# Matching a prescribed ionisation energy within a set of films with (110) faces

To find which of 12 films with (110) faces reaches an ionisation energy of 5.764 eV within 0.100 eV, the candidates are calculated one by one with r2SCAN in VASP 6.6.1. From earlier calculations, the mean nearest-neighbour distance is available for every candidate. These values appear in the table that follows.

```
candidate      crystal structure                    film  mean nearest-neighbour distance (Å)
AlSb(110)                      –  9 Å, Sb at the surface                                2.658
BaSe(110)              rock salt                   9.3 Å                                3.168
Cs2Te3(110)               Cmc2_1                  20.6 Å                                3.209
ZnO(110)             zinc blende                   6.4 Å                                1.904
Nb2O5(110)                  C2/m                   7.3 Å                                1.832
TiRhAs(110)         half-Heusler                   4.1 Å                                2.378
ScAsO4(110)             I4_1/amd                   7.1 Å                                1.771
HfMoN2O2(110)               C2/m                   3.7 Å                                1.898
CdSnP2(110)                I-42d                   4.2 Å                                2.454
Ca2AuN(110)                 Cmcm                  10.3 Å                                2.446
PbTe(110)              rock salt                   6.8 Å                                3.189
Al2AsP(110)               Pmn2_1                  13.6 Å                                2.359
```

Earlier results for films with (110) faces show that those with a larger mean nearest-neighbour distance mostly have a lower ionisation energy. This guides the choice among the candidates.

First, AlSb(110) is calculated, giving an ionisation energy of 5.121 eV.

To bring the value up, the next candidate is Ca2AuN(110), whose mean nearest-neighbour distance is smaller at 2.446 Å. The result is 2.505 eV.

Contrary to expectation, the value for Ca2AuN(110) moves away from the target. Clearly mean nearest-neighbour distance is not the only factor, and the search continues. With the value too low, ScAsO4(110) follows, having a smaller mean nearest-neighbour distance of 1.771 Å. It gives 8.191 eV.

According to a linear estimate from the last two results, the target lies at a mean nearest-neighbour distance of about 2.059 Å. Among those left, ZnO(110) is nearest (1.904 Å) and gives 6.093 eV.

The result is too high, so the next candidate should have a larger mean nearest-neighbour distance: Al2AsP(110), at 2.359 Å, which gives 5.730 eV.

This crystal is therefore the one that was sought.